The volume per atom of ZrHfO4 (Pc) should reach 10.91 Å³, within 0.01 Å³. The biaxial strain in the (001) plane needed for this is found by PBEsol calculations in VASP. Calculations are available only at -1.5, -1, -0.5 and 0 %.

At 0 %, the first run yields 11.06 Å³. The current value is too high, and stretching a crystal usually gives it more volume. The search therefore moves to -0.5 %, which yields 10.99 Å³. Fitting a straight line to the last two runs puts the target near -1.07 %. At -1 %, the nearest available setting, the result is 10.91 Å³. This satisfies the target within tolerance, and the search ends.